For La2AlRuO6 (P4/mmm), the pressure is varied until the change in volume per atom comes to −5.930 %, within 0.200 %. The calculations use LDA in Quantum ESPRESSO 7.5. Only the settings 4, 8, 12 and 16 GPa are available for runs.

Starting at 8 GPa gives −3.221 %.

Since one run cannot show the direction, and the value is above the target, the next run is at 16 GPa. It yields −5.958 %.

This is within the tolerance, and the search ends after two runs.

Exactly −5.930 % corresponds to roughly 15.92 GPa, interpolated between the runs.